Which of the crystals that contain nickel had the density of states near the Fermi level we wanted

The search ran over 9 crystals that contain nickel, looking for a density of states near the Fermi level of 0.310 states/eV per atom within 0.010 states/eV per atom. Candidates were calculated one after another with HSE12s in the unnamed plane-wave code. The table below gave the volume per atom for every candidate, taken from earlier calculations.

| candidate | structure | volume per atom (Å³) |
|---|---|---|
| Hf2Ni | I4/mcm | 18.01 |
| Al3NiAg2 | P4/mmm | 14.89 |
| NiAgO2 | R-3m | 11.54 |
| Al5Ni | C2/m | 14.69 |
| Zr2Ni | I4/mcm | 18.30 |
| TiNi3 | Cu3Au type | 11.22 |
| NiCu4Sn | C2 | 13.31 |
| FeNi3 | Cu3Au type | 11.53 |
| Al3NiCu2 | P4/mmm | 12.68 |

Among crystals that contain nickel, earlier results showed a larger volume per atom mostly going with a higher density of states near the Fermi level, and that guided which candidate we picked.

First up was NiAgO2. Its density of states near the Fermi level was 0.276 states/eV per atom. That was too low, so the next crystal had a larger volume per atom. It was NiCu4Sn, with 13.31 Å³, and it gave 0.230 states/eV per atom. For NiCu4Sn the value went the wrong way, which showed that volume per atom did not tell the whole story. The search continued. Since the result was below the target, we moved to a larger volume per atom and took Al5Ni (14.69 Å³), which gave 0.319 states/eV per atom. This was the crystal we wanted, so we stopped there.